Sought is the strain along [010] under uniaxial stress at which Ga2O3 (C2/m) has a volume per atom of 10.61 Å³, within 0.01 Å³. Calculations with PET-OMAD-S in UPET 0.3.1 are used. Only 0, +1, +2 and +3 % are supported as settings for new runs.

Starting at 0 %, the result is 10.57 Å³. It is known that stretching a crystal usually gives it more volume. With the current value too low, +2 % was therefore chosen next, and 10.66 Å³ was obtained.

Linear estimation from the last two runs gives about +0.9 %. The run is made at +1 %, the closest available, with the result 10.62 Å³. With this, 10.61 Å³ is matched within the tolerance after three runs, and the search is closed.